### On the thickness of a film with (110) faces required for a given minimum direct gap of CsCl (rock salt)

The aim is to find the thickness of a film with (110) faces at which the minimum direct gap of CsCl (rock salt) equals 4.188 eV, within a tolerance of 0.007 eV. The calculations use PBE in Quantum ESPRESSO 7.5. The set of settings at which calculations were possible is limited to 7.5, 12.5, 17.5 and 22.5 Å.

The search begins at 22.5 Å, where the value obtained is 4.205 eV. A value that is too high at an extreme setting leaves only one direction open. Accordingly, 17.5 Å was examined next, and it gave 4.187 eV. This lies within the tolerance around the target of 4.188 eV, and the search ends after two runs.